Which of 13 crystals that contain nickel has a shear modulus of 67.5 GPa, within 1.0 GPa? The shear modulus is calculated with EAM in LAMMPS, one candidate at a time.

For each candidate, the volume per atom is already available from previous calculations.

\begin{tabular}{lr}
\hline
candidate & volume per atom (Å³) \\
\hline
Fe2NiCu (P4/mmm) & 11.647 \\
Co9Ni2Pt (P4/mmm) & 11.334 \\
Ni2Au (C2/m) & 13.130 \\
Al4NiCu2 (R3m) & 14.677 \\
CoNiCu2 (P3m1) & 11.523 \\
FeCoNiPt (P4/mmm) & 11.863 \\
Co2NiCu2 (Immm) & 11.338 \\
Ni2Pd (P-6m2) & 12.536 \\
Ni8W (I4/mmm) & 11.248 \\
Fe3CoNi6Pt2 (Pm) & 11.385 \\
Fe2NiPt (Cmmm) & 11.804 \\
Co4NiPd3 (Amm2) & 12.720 \\
AlCo4Ni2Pt (R-3m) & 11.795 \\
\hline
\end{tabular}

For crystals that contain nickel, earlier results indicate that the shear modulus is mostly lower where the volume per atom is larger. This serves as a guide. For the first candidate, Ni2Au, the calculated shear modulus is 36.6 GPa. A value below the target calls for a smaller volume per atom. The choice is Ni8W, whose volume per atom is 11.248 Å³, and its result is 72.1 GPa. Joining the last two results by a straight line gives a volume per atom of about 11.492 Å³ for the target. CoNiCu2, whose volume per atom is 11.523 Å³, is the nearest remaining choice and gives 60.4 GPa. A straight line through the two most recent points reaches the target at a volume per atom of roughly 11.356 Å³. The nearest candidate left is Co2NiCu2, at 11.338 Å³, and its result is 67.1 GPa. The target was 67.5 GPa. This crystal meets it within the tolerance, so the search stops here.